## A crystal with a chosen formation energy among crystals that contain scandium

To identify which of 12 crystals that contain scandium has a formation energy of -3.13 eV/atom within 0.10 eV/atom, we calculate the candidates one at a time with PBEsol in VASP. For each candidate, the mean nearest-neighbour distance is known from earlier calculations and appears in the table below.

```
candidate           mean nearest-neighbour distance (Å)
Sc2V2NiAu (P4/mmm)                               2.6970
YScIn2N4 (I-4m2)                                 2.2630
ScPb2BiO6 (Pmm2)                                 2.1219
KScNb2O6 (Amm2)                                  2.0679
ScInAs4N6 (P3m1)                                 2.0315
ScCuAs2 (P4/nmm)                                 2.6018
ScAl3O6 (P-3m1)                                  1.8930
Mg2Sc2AlGaO8 (Pm)                                1.9436
NaScZn4P4 (P2/m)                                 2.4438
CaYScTe2Se2 (P2/m)                               2.7903
ScZn2Ge2 (I4/mmm)                                2.6003
Lu2ScAlO6 (C2/m)                                 1.9734
```

We rely on earlier results for crystals that contain scandium, in which a larger mean nearest-neighbour distance mostly accompanies a higher formation energy, to select among the candidates.

The search begins with KScNb2O6, which yields -2.67 eV/atom. Being above the target, this points to a crystal with a smaller mean nearest-neighbour distance, and Mg2Sc2AlGaO8, at 1.9436 Å, yields -3.00 eV/atom. A linear estimate from the last two points suggests a mean nearest-neighbour distance near 1.8946 Å. The closest remaining candidate is ScAl3O6, at 1.8930 Å, giving -3.18 eV/atom. This crystal therefore matches the target of -3.13 eV/atom, and the search stops after three runs.